We search 10 crystals that contain iridium for a density of states near the Fermi level of 0.46 states/eV per atom, within 0.03 states/eV per atom, running LDA in Elk 10.4.9 on a single candidate at each step. All calculations use structures relaxed beforehand with r2SCAN.

Below, each candidate appears with its known mean atomic mass.

```
candidate           mean atomic mass (u)
TiIr (CsCl type)                     120
Ir7W (Fm-3m)                         191
Al4CoNi2Ir (Pmmm)                     60
Ni2PtIrSi4 (Pm)                       77
NiIrSi4 (P4/mmm)                      61
InCuAgIr (Pmmm)                      120
IrPbAsP (P3m1)                       126
GaIr3 (Cu3Au type)                   162
AlIr3 (Cu3Au type)                   151
TiAlCuIr (F-43m)                      83
```

Among crystals that contain iridium, a higher mean atomic mass mostly goes with a higher density of states near the Fermi level, according to earlier results. The search uses this to choose among the candidates.

1. The first candidate is TiIr, with a density of states near the Fermi level of 1.73 states/eV per atom.
2. This is too high, so the next candidate has a lower mean atomic mass: Al4CoNi2Ir, at 60 u. It gives 0.45 states/eV per atom.

This result meets the target: Al4CoNi2Ir gives 0.45 states/eV per atom, found after two runs.